The task is to pick out, from 14 crystals of space group P6_3/mmc, a crystal whose elastic constant C11 is 606 GPa within 20 GPa. Candidates are run one after another with PBEsol in GPAW. From previous calculations, the mean nearest-neighbour distance of each candidate is as follows.

\begin{tabular}{lr}
\hline
candidate & mean nearest-neighbour distance (Å) \\
\hline
ScAl3C3 & 2.0611 \\
Li3As & 2.5444 \\
MgI2 & 2.8295 \\
Ti3SiC2 & 2.1925 \\
SiGe & 2.3730 \\
Li3P & 2.4757 \\
WN2 & 1.6237 \\
OsB2 & 1.9695 \\
BaAgBi & 3.1121 \\
AlW3C2 & 2.2279 \\
Li3Sb & 2.6881 \\
BaLiAs & 2.9192 \\
Ta2Al3Ni & 2.5684 \\
TiBeSi & 2.2964 \\
\hline
\end{tabular}

For crystals of space group P6_3/mmc, a larger mean nearest-neighbour distance has mostly gone with a lower elastic constant C11 in earlier results. This guides the choice here.

First candidate: BaLiAs, elastic constant C11 82 GPa. Going to a smaller mean nearest-neighbour distance because the value is too low: WN2, mean nearest-neighbour distance 1.6237 Å, result 613 GPa. Match found: this is the crystal that was looked for. Search closed.